The question is which of 15 crystals that contain selenium has a band gap of 2.64 eV, to within 0.10 eV. Candidates are calculated one after the other with mBJ in VASP. The crystal structures were relaxed beforehand with PBEsol. The mean atomic mass of each candidate needs no new calculation. It is given in the table below.

| candidate | mean atomic mass (u) |
|---|---|
| Pb4TeSe3 (Pm-3m) | 149.16 |
| Sn4SeS7 (R3m) | 64.85 |
| ZnBeTeSe (R3m) | 70.24 |
| Zn2Cd2SeS3 (P3m1) | 66.34 |
| In2Sb2Te5Se (Cm) | 119.01 |
| Zn4Te2SeS (P1) | 78.47 |
| Sn3PbSe4 (Pm-3m) | 109.90 |
| InSe (Pnnm) | 96.90 |
| CsK3Se2S4 (Cm) | 53.64 |
| Zn2TeSe (P-4m2) | 84.33 |
| Cd3HgSe4 (P-43m) | 106.71 |
| Zn3Hg3Te5Se (P31m) | 126.24 |
| Y2TeSe2 (I-4m2) | 92.67 |
| CsK3Se6 (Cm) | 72.40 |
| NaAsTeSe (P3m1) | 76.12 |

Earlier results for crystals that contain selenium show that the mean atomic mass and the band gap mostly move in opposite directions. This trend guides the choice of candidates. The calculation begins with Zn3Hg3Te5Se and yields 0.87 eV. This result is too low. A crystal with a lower mean atomic mass is taken next. This is ZnBeTeSe, with a mean atomic mass of 70.24 u, and it gives 2.68 eV. This crystal meets the target of 2.64 eV within the tolerance. Two runs were needed in total.